Which of 11 crystals that contain tantalum has a bulk modulus of 178.2 GPa within 5.0 GPa? To answer this, the bulk modulus was calculated candidate by candidate using PET-OMat-S in UPET. Earlier calculations give the following values of the formation energy for the candidates.

```
candidate      structure  formation energy (eV/atom)
Ta2Nb3N5           P-6m2                      −1.173
Ta2AlC3             Cmcm                      −0.319
TiTaAl9Mo           Fmm2                      −0.349
ZrTa5C6            P-3m1                      −0.704
Ta4V6SiSn          P-3m1                      −0.194
Ta5NbPtIr           Pmm2                      −0.459
Sc2TaNbRu4Si4         Pm                      −0.762
Hf2TiTaN4           Cmmm                      −1.577
TaNbC2              R-3m                      −0.583
TaC             P6_3/mmc                      −0.462
Ti2TaNbCo12       I4/mmm                      −0.232
```

Within crystals that contain tantalum, earlier results link a higher formation energy to a lower bulk modulus in most cases. The candidates were chosen on this basis.

The calculation for Ti2TaNbCo12, taken first, yields 203.6 GPa.

To lower the result, a candidate with a higher formation energy was selected: Ta4V6SiSn, with −0.194 eV/atom. It gives 181.4 GPa.

This crystal is the one sought, and the search ends after two runs.